Among 9 crystals with the fluorite structure, one with a density of 4.85 g/cm³, within 0.20 g/cm³, was sought. Candidates were calculated one after another with PBE+D4 in VASP.

The mean atomic mass of each candidate was already known and is listed below.

| candidate | mean atomic mass (u) |
|---|---|
| PbF2 | 81.73 |
| HfO2 | 70.16 |
| NiSi2 | 38.29 |
| CoSi2 | 38.37 |
| CaF2 | 26.02 |
| PbO2 | 79.73 |
| SnO2 | 50.24 |
| CdF2 | 50.14 |
| BaF2 | 58.44 |

Among crystals with the fluorite structure, a higher mean atomic mass had mostly gone with a higher density in earlier results. The search used this as a guide, within crystals with the fluorite structure only.

Candidate 1, PbO2, gave a density of 10.26 g/cm³. Too high. A lower mean atomic mass was sought, and CoSi2, at 38.37 u, gave 5.12 g/cm³. A straight line through the last two results put the target at a mean atomic mass of about 36.20 u. Of the remaining candidates, NiSi2 came nearest (38.29 u) and gave 4.91 g/cm³. It matched 4.85 g/cm³ within the tolerance, which identified it as the crystal looked for. The search took three runs.